This search looks for the share of Ag replaced by Pt that brings the lattice parameter b of Ag2Au (C2/c) to 8.682 Å, with a tolerance of 0.020 Å, using r2SCAN calculations run in the unnamed code. The calculations are restricted to the following settings: 0, 25, 50, 75 and 100 %.

We begin at 25 %, which yields 8.646 Å. Because the value lies below the target and the direction is not yet known, we add a run at 75 %. It yields 8.567 Å. A straight line through the last two runs reaches the target at about 2 %. The nearest available setting is 0 %, which gives 8.727 Å. No available setting meets the tolerance. The neighbouring settings 0 % and 25 % give results on either side of the target of 8.682 Å, but neither is close enough. The closer of the two is 25 %, at 8.646 Å. A straight line between the two results reaches the target at about 14 %.